**Finding the biaxial strain in the (0001) plane that sets the mean nearest-neighbour distance of Zn5Hg3S8 (P3m1)**

We seek the biaxial strain in the (0001) plane that brings the mean nearest-neighbour distance of Zn5Hg3S8 (P3m1) to 2.375 Å. The tolerance is 0.001 Å. Calculations use AM05 in SIESTA 5.4.2. Calculations are available only at 0, +1, +2 and +3 %.

The search begins at +3 %, with a result of 2.393 Å.

The current result is too high. It is known that stretching a crystal usually moves its atoms apart. The search therefore moves to +2 %, which gives 2.387 Å.

A straight line through the last two runs reaches the target at about 0.0 %. The nearest available setting is 0 %. It gives 2.376 Å.

The target is reached within the tolerance. In total, three runs were made.